# Selecting from crystals that contain tellurium by Fermi velocity

The question was which of 14 crystals that contain tellurium had a Fermi velocity of 7.1 ×10⁵ m/s, within 0.2 ×10⁵ m/s. The Fermi velocity was calculated for one candidate at a time with PBE in Quantum ESPRESSO 7.5. The structures used here had previously been relaxed with PBEsol.

Each candidate's mean atomic mass was available in advance and is shown in the table below.

| candidate | structure | mean atomic mass (u) |
|---|---|---|
| HgPbTeSe | R3m | 153.59 |
| ZnNiTe2 | R3m | 94.82 |
| ZnTe | rock salt | 96.49 |
| Ni2TeO | P3m1 | 65.25 |
| LiCoTe2 | R-3m | 80.27 |
| ZnNiTe2 | P-3m1 | 94.82 |
| Co2TeO | P3m1 | 65.37 |
| ZrAgTeSe | R3m | 101.42 |
| ZnCoTe2 | R3m | 94.88 |
| ZnCdTe2 | P4/mmm | 108.25 |
| HgCdTe2 | P4/mmm | 142.05 |
| GaInTeSe | P3m1 | 97.78 |
| NaSbTe2 | P4/mmm | 99.99 |
| CdTe | rock salt | 120.00 |

For crystals that contain tellurium, a higher mean atomic mass had mostly coincided with a higher Fermi velocity in earlier results, so candidates were selected with this in mind. The first candidate was CdTe, whose Fermi velocity came out as 5.8 ×10⁵ m/s. Since the result was too low, the next candidate was chosen with a higher mean atomic mass. This was HgCdTe2 (142.05 u), which gave 7.1 ×10⁵ m/s. This crystal therefore matched the target of 7.1 ×10⁵ m/s, and the search was complete after two runs.